# Density across crystals of space group Pmmm: search for a target value

Among 15 crystals of space group Pmmm, I searched for one whose density is 8.8 g/cm³ to within 0.4 g/cm³. Each candidate was calculated separately with optB88-vdW in VASP. The candidates and their known mean atomic mass are as follows.

| candidate | mean atomic mass (u) |
|---|---|
| Al4CoNi2Cu | 43 |
| FeNiPt2 | 126 |
| Cu3SiTe | 69 |
| ZnSnB4 | 38 |
| Cu3GeTe | 78 |
| Al4CoNi2Ir | 60 |
| Ti2SiGe | 49 |
| CoNiPt2 | 127 |
| TaVW2 | 150 |
| Cu3TeC | 66 |
| NiPdPt2 | 139 |
| TaW2Mo | 161 |
| AlCuAgPt | 98 |
| TiTaW2 | 149 |
| ZrTaSiGe | 93 |

I guide the choice by a trend seen in earlier results for crystals of space group Pmmm: those with a higher mean atomic mass mostly have a higher density. My first calculation was for FeNiPt2. It gave 15.3 g/cm³. The result is above the target. Next came Cu3SiTe, with a lower mean atomic mass of 69 u, which gave 6.3 g/cm³. By a linear estimate from the last two results, the target corresponds to a mean atomic mass near 85 u. The closest candidate left is Cu3GeTe, at 78 u. It gave 6.6 g/cm³. To bring the value up, I picked AlCuAgPt, with a higher mean atomic mass (98 u), and got 11.0 g/cm³. The two latest results, joined by a straight line, point to a mean atomic mass of roughly 88 u. I chose ZrTaSiGe, whose mean atomic mass of 93 u is closest, and got 8.7 g/cm³. That matches the target of 8.8 g/cm³ within the tolerance, so this is the crystal I was after.